## Searching point defects in crystals that contain germanium for a given substitution energy

The task is to pick from 14 point defects in crystals that contain germanium the one whose substitution energy comes within 0.100 eV of 2.104 eV. Calculations with PBE in VASP 6.6.1 are run for one candidate at a time.

We start from what earlier calculations have already established, namely the change in volume per atom of each candidate, given in the table that follows.

```
candidate    crystal structure                      defect  change in volume (%)
Ni3Pd3Si2Ge                P-6  Bi-doped, cell of 27 atoms                 4.367
Hf2SiGeO8                  I-4  Zr-doped, cell of 24 atoms                 0.503
Si9Ge                       Cm  Ga-doped, cell of 30 atoms                 0.532
Si2GeC                      Cm  As-doped, cell of 32 atoms                 0.179
Pd4SiGe                    P-6  Zn-doped, cell of 36 atoms                -0.034
SiGe2Sn3N8                Imm2  Bi-doped, cell of 28 atoms                 4.596
Hf3GeO8                  P-43m   Y-doped, cell of 24 atoms                 3.502
Mg2Ge             antifluorite   P-doped, cell of 24 atoms                -1.034
ScAuGe                  P6_3mc  In-doped, cell of 36 atoms                 0.853
Si3Ge                       Pm  Ga-doped, cell of 24 atoms                 0.720
Si4Ge                     R-3m  Ga-doped, cell of 30 atoms                 0.009
Be2SiGeAs4                 I-4  Ga-doped, cell of 40 atoms                 0.363
Zn3Si2GeN6                P31m  Al-doped, cell of 36 atoms                 0.220
HfGeO4                  I4_1/a  In-doped, cell of 24 atoms                 4.021
```

The search is guided by a trend seen in earlier results for point defects in crystals that contain germanium. In these, the ones with a larger change in volume per atom mostly have a higher substitution energy as well.

We start with Bi-doped SiGe2Sn3N8, for which the calculation gives 2.936 eV. The value lies above the target, so the next candidate should have a smaller change in volume per atom. We take Y-doped Hf3GeO8, with 3.502 %, and obtain 2.109 eV. With this result the search ends, since the crystal matches the target of 2.104 eV.